The strain along [1-100] under uniaxial stress at which Ga3InSe2S2 (P3m1) reaches the target volume per atom

The aim is to find the strain along [1-100] under uniaxial stress at which Ga3InSe2S2 (P3m1) has a volume per atom of 24.46 Å³, to within 0.04 Å³. Each run uses PBE+D3(BJ) in GPAW. No setting other than -3, -1.5, 0, +1.5 and +3 % is available for a run.

Run one is made at -3 % and gives 23.89 Å³. The current result is too low, and stretching a crystal usually gives it more volume. This points to -1.5 % as the next setting. The run there gives 24.08 Å³.

A linear estimate from the last two results puts the target near +1.5 %. The closest setting available, +1.5 %, gives 24.47 Å³. With the target at 24.46 Å³, the result falls within the tolerance. The search therefore stops.